There are 10 crystals that contain boron to choose from. We want one whose band gap is 4.46 eV, within 0.10 eV, and we calculate one candidate at a time with r2SCAN in VASP. These results rest on structures relaxed with PBE+D3(BJ), which is another method than the one used here. We start from what is known. The following table lists the mean atomic mass of each candidate.

```
candidate  structure  mean atomic mass (u)
AlB3PN3           Cm                  16.6
AlB4As5         Fmm2                  44.5
ScB3N4          Pmm2                  16.7
AlBN2          P-6m2                  16.5
Sc3B5N8         P3m1                  18.8
AlB5As6         Amm2                  44.2
B4PN3           Pmm2                  14.5
AlB5N6         P-62m                  13.8
Al3B5N8           Pm                  15.4
InB3P2N2        P3m1                  29.7
```

Among crystals that contain boron, a higher mean atomic mass has mostly gone with a smaller band gap in earlier results. This helps us decide which candidate to try. We begin with InB3P2N2. Its band gap comes out as 0.00 eV. The result falls short of the target. So we look for a lower mean atomic mass and take AlB5N6, with 13.8 u. Its result is 4.43 eV. We are now within the tolerance, so this is the crystal the search was meant to find.